For 11 crystals of space group Amm2 that contain germanium, the Debye temperature is computed one by one with MACE-MPA-0 using MACE, until a value of 612.20 K within 20.00 K is found. Earlier calculations have given the volume per atom for every candidate. These values are collected below.

```
candidate	volume per atom (Å³)
TaWSi2Ge2	14.72
ZrNbGe2O6	14.53
ZrHfCo4SiGe3	14.34
Zr3CoPd2Ge3	16.74
PdPt5Ge3	15.72
Cu4Hg2GeSnSe8	24.82
Nb2Mo2Si5Ge3	14.66
V2Mo2Si5Ge3	13.78
W4Si7Ge	13.71
Ta2Mo2Si5Ge3	14.57
PtIr3Si2Ge2	14.53
```

In earlier results for crystals of space group Amm2 that contain germanium, the volume per atom and the Debye temperature mostly change in opposite directions: a larger volume per atom is accompanied by a lower Debye temperature. The choice of candidates follows this trend.

A first calculation is made for PdPt5Ge3, giving 196.15 K. Since the result is too low, a smaller volume per atom is required. The candidate W4Si7Ge (13.71 Å³) gives 598.83 K. This crystal is accordingly taken as the one that was looked for, and no further crystals are examined.